Worked exercise: from a list of 12 crystals that contain germanium, identify one with a density of 5.288 g/cm³, give or take 0.300 g/cm³. The calculations use MACE-MPA-0 in MACE and are done one by one. The table lists the candidates together with their mean atomic masses, which are already known.

\begin{tabular}{lr}
\hline
candidate & mean atomic mass (u) \\
\hline
Zn5GeO6 (P3m1) & 41 \\
Cu2GeSe3 (Imm2) & 73 \\
ScGe3H3O6 (R3m) & 28 \\
HfSi2GeO8 (Cmm2) & 36 \\
ZrW3Si4Ge (Cm) & 92 \\
Si3Ge3P8 (Pm) & 39 \\
Hf2Co4SiGe (P4/mmm) & 87 \\
CaGeO3 (Pnma) & 32 \\
Hf3Ge4Sn (P-43m) & 118 \\
GeSn3C2 (Imm2) & 75 \\
MoSiGe (Fdd2) & 66 \\
Nb5Ge3 (I4/mcm) & 85 \\
\hline
\end{tabular}

For crystals that contain germanium, earlier results indicate that the density is mostly higher where the mean atomic mass is higher. We let this steer the search.

Take Si3Ge3P8 first. Its calculated density is 3.022 g/cm³. To bring the value up, we move to MoSiGe, whose mean atomic mass of 66 u is higher. Its result is 7.575 g/cm³. That is too high, so we turn to a crystal with a lower mean atomic mass: Zn5GeO6, whose mean atomic mass is 41 u. It gives 5.221 g/cm³. That matches the target of 5.288 g/cm³, so this crystal is the one sought.